Selection among crystals with the zinc-blende structure by band gap

Among 11 crystals with the zinc-blende structure, one with a band gap of 1.2 eV, within 0.1 eV, was searched for by calculating candidates one by one with revTPSS in VASP 6.6.1. The crystal structures used here had previously been relaxed with PBE.

The table below lists the known mean atomic mass of each candidate.

```json
[
  {"candidate": "SiGe", "mean atomic mass (u)": 50.36},
  {"candidate": "AlAs", "mean atomic mass (u)": 50.95},
  {"candidate": "HfC", "mean atomic mass (u)": 95.25},
  {"candidate": "GaN", "mean atomic mass (u)": 41.87},
  {"candidate": "SiC", "mean atomic mass (u)": 20.05},
  {"candidate": "SiSn", "mean atomic mass (u)": 73.40},
  {"candidate": "InN", "mean atomic mass (u)": 64.41},
  {"candidate": "InAs", "mean atomic mass (u)": 94.87},
  {"candidate": "BN", "mean atomic mass (u)": 12.41},
  {"candidate": "InSb", "mean atomic mass (u)": 118.29},
  {"candidate": "InBi", "mean atomic mass (u)": 161.90}
]
```

Earlier results for crystals with the zinc-blende structure show that those with a higher mean atomic mass mostly have a smaller band gap, and this trend guided the choice of candidates.

Starting with InBi, we obtain a band gap of 0.0 eV. The result falls short of the target. Moving to a lower mean atomic mass, we calculated InSb (118.29 u) and obtained 0.0 eV. With the value below the target, we turned to SiSn, whose mean atomic mass is lower at 73.40 u, giving 0.5 eV. Being too low, the value calls for a lower mean atomic mass. For SiGe, with 50.36 u, the result is 0.6 eV. Next, SiC was chosen for its lower mean atomic mass of 20.05 u, since the previous value was too low. It yields 1.2 eV. Accordingly, this is the crystal being sought, found after five runs.